Among 14 crystals of three elements, the aim is to find a crystal with a maximum zone-centre phonon frequency without LO shift of 696.53 cm⁻¹, within 20.00 cm⁻¹. Each candidate is calculated in turn, using PBEsol in GPAW 26.7.0. Each candidate's mean atomic mass is already known and serves as a guide. The values are listed below.

| candidate | structure | mean atomic mass (u) |
|---|---|---|
| Si4GePb | Imm2 | 65 |
| B2SbP | P-4m2 | 44 |
| AlNi2Ag | Heusler | 63 |
| NiRuSi4 | P4/mmm | 45 |
| TiVC2 | P-4m2 | 31 |
| CuAgPd2 | Heusler | 96 |
| K3SbTe4 | I-43m | 94 |
| ZnPbSe2 | R-3m | 108 |
| TiTaMo | P3m1 | 108 |
| GaIn2Sb3 | P3m1 | 111 |
| Ru4Si3Ge | R3 | 70 |
| ZnSnSe2 | P-4m2 | 86 |
| TaNbP4 | Cm | 66 |
| HfTiC2 | P4/mmm | 63 |

Since, among crystals of three elements, the maximum zone-centre phonon frequency without LO shift has mostly been lower where the mean atomic mass is higher, the workflow takes this into account when choosing the next candidate.

1. For HfTiC2, the first crystal calculated, the maximum zone-centre phonon frequency without LO shift is 660.87 cm⁻¹.
2. With the last result too low, NiRuSi4 is chosen next for its lower mean atomic mass of 45 u. Its calculation gives 393.66 cm⁻¹.
3. For NiRuSi4 the value moved away from the target, which the rule of thumb did not predict. The mean atomic mass therefore does not decide the outcome alone, and the search continues. With the last result too low, TiVC2 is chosen next for its lower mean atomic mass of 31 u. Its calculation gives 702.31 cm⁻¹.

TiVC2 meets the target of 696.53 cm⁻¹ with 702.31 cm⁻¹, after three runs.